### Adjusting strain along [010] under uniaxial stress to reach a chosen mean nearest-neighbour distance in TiSi (Pnma)

Calculations with SevenNet-0 in SevenNet were used to find the strain along [010] under uniaxial stress that brought the mean nearest-neighbour distance of TiSi (Pnma) to 2.487 Å, within 0.001 Å. Only the settings -3.6, -2.4, -1.2 and 0 % were available for runs.

First run at -2.4 %: 2.482 Å.
The value so far was too low. Since stretching a crystal usually moves its atoms apart, the next run used 0 %, on the side this pointed to, and gave 2.487 Å.
The search ended here, since the result was inside the tolerance. Total: two runs.